Calculations with MACE-MPA-0 in MACE are used to locate the share of Ru replaced by Pt at which the lattice parameter a of PdRuSi (P-62m) reaches 6.390 Å to within 0.004 Å. Runs are limited to 0, 33.3, 66.7 and 100 %, and no intermediate settings are available.

Starting at 100 %, we obtain 6.454 Å. At the extreme setting used first, the value was too high. Settings on one side are therefore the only ones left, and 66.7 % was tried next. It gave 6.425 Å.

A linear estimate from the last two results places the target near 27 %. We therefore run at 33.3 %, the closest available setting, and obtain 6.390 Å. With this, the target of 6.390 Å is met within the tolerance, and the search stops here.